# Matching a wanted band gap among crystals of space group P2/m

This section looks for one among 11 crystals of space group P2/m with a band gap of 1.52 eV, within 0.10 eV. Candidates are calculated one at a time with HSE06@PBE in GPAW 26.7.0. All structures had first been relaxed with PBEsol.

The candidates and their known values of mean atomic mass are shown below.

```
candidate   mean atomic mass (u)
NaLaMg4Bi4                109.50
Mg6SO5                     21.49
BaSrSb4O12                 50.22
NaLaMg4As4                 55.88
Mg4ZnCdO6                  30.92
LiAgH2F4                   24.10
Mg4TeSeS2                  45.99
BaSrP4O12                  30.05
NaLiNb2N4                  33.97
GaAlP2                     39.66
CaY2Te2Se2                 90.15
```

Earlier work on crystals of space group P2/m gives a rule. A higher mean atomic mass mostly means a smaller band gap. The search follows this rule.

The search starts with Mg6SO5. It gives 3.21 eV. Since this is too high, Mg4TeSeS2 is chosen next. Its mean atomic mass, 45.99 u, is higher. It gives 1.53 eV. That matches the target. No further crystal needs to be checked.